Here the pressure is varied until the calculated minimum direct gap of Ba2MgB6O12 (R-3) lies within 0.010 eV of 5.821 eV. All runs use PBE in VASP. Calculations are limited to a fixed set of settings, namely 0, 1.5, 3 and 4.5 GPa.

Starting at 0 GPa, the workflow obtains 5.511 eV.

With the starting setting at the edge of what is available and its result below the target, the search can only proceed in one direction. It moves to 3 GPa, where the calculation returns 5.821 eV.

The value is close enough to the target, and the workflow ends the search at this point.